Which of these 11 films with (010) faces that contain molybdenum has a surface energy of 2.493 J/m², within 0.070 J/m²? I calculated the surface energy one candidate at a time with PET-OMAD-S in UPET.

Here is the mean nearest-neighbour distance for each candidate, taken from earlier calculations.

| candidate | crystal structure | film | mean nearest-neighbour distance (Å) |
|---|---|---|---|
| TaV2MoC4(010) | C2/m | 7.5 Å | 2.0342 |
| W3Mo2(010) | Fmmm | 8.9 Å | 2.6520 |
| WMoO4(010) | Cmmm | 7.0 Å | 1.9300 |
| MoSiGe(010) | P2_1/m | 5.1 Å | 2.4896 |
| MoP2(010) | Cmc2_1 | 22.3 Å | 2.2674 |
| Ta2WMoSi8(010) | Cmm2 | 4.0 Å | 2.5433 |
| WMo3Si8(010) | Immm | 11.8 Å | 2.5504 |
| W4Mo(010) | Fmmm | 6.8 Å | 2.6735 |
| WMo2(010) | Cmmm | 19.8 Å | 2.6832 |
| TiTaMo2(010) | Imm2 | 4.4 Å | 2.5816 |
| Nb2WMo(010) | Cmm2 | 6.9 Å | 2.7050 |

Past results on films with (010) faces that contain molybdenum point one way. A larger mean nearest-neighbour distance usually comes with a higher surface energy, and that helps decide what to try.

The first run is for TiTaMo2(010): 2.608 J/m². The result is above the target, so the next candidate should have a smaller mean nearest-neighbour distance. Ta2WMoSi8(010) has 2.5433 Å and comes out at 2.242 J/m². The result is below the target, so the next candidate should have a larger mean nearest-neighbour distance. WMo3Si8(010) has 2.5504 Å and comes out at 2.419 J/m². Nothing found after three runs. The goal was 2.493 J/m², and the results point to a mean nearest-neighbour distance somewhere between 2.5504 Å and 2.5816 Å. No candidate left to try sits in that range. The nearest value came from WMo3Si8(010), with 2.419 J/m².